# Solution: tuning the density of MgO (rock salt) through the share of Mg replaced by Zn

I search for the share of Mg replaced by Zn at which the density of MgO (rock salt) comes to 3.5 g/cm³, accepting a deviation of 0.2 g/cm³. Each run is a SevenNet-l3i5 calculation in SevenNet. Runs are only possible at 0, 25, 50, 75 and 100 %.

A first run at 75 % yields 5.9 g/cm³.
This is too high, and one run does not tell me which way to go, so I try 50 %. It gives 5.1 g/cm³.
A straight line through the last two runs reaches the target at about 0 %. The nearest available setting is 0 %, which gives 3.5 g/cm³.
That is close enough to the target of 3.5 g/cm³, and I stop.